The question is which thickness of a film with (110) faces brings the band gap of InAs (zinc blende) to 0.72 eV, with a tolerance of 0.06 eV. It is answered with r2SCAN+SOC calculations in the unnamed code. The crystal structures were relaxed with PBE before these calculations. Only the following settings can be computed: 4.4, 8.8, 13.1 and 17.5 Å.

A first run at 4.4 Å yields 1.79 eV.

The first run used the setting at one end of the range. Its value was too high. Only settings on one side are left, so 8.8 Å is next. It gives 1.06 eV.

The previous step did not go far enough, so 13.1 Å is tried next, with the result 0.75 eV.

This is within the tolerance, and the search ends here.